The question considered is which biaxial strain in the (001) plane brings the effective hole mass of RbBr (rock salt) to 1.363 mₑ, with a tolerance of 0.006 mₑ. It is answered by PBE+D3(BJ) calculations in SIESTA. The search is restricted to the computed settings, namely -1, 0, +1 and +2 %.

A first calculation at +2 % gives 1.481 mₑ. A value that is too high at the outermost setting leaves only one direction open. This was the outcome of the first run, and the search continued with 0 %, which gave 1.405 mₑ. On a straight line through the last two results, the target lies at approximately -1.1 %. At -1 %, the closest available setting, the value is 1.359 mₑ. The result is close enough to 1.363 mₑ, so no further runs are needed. The search took three runs.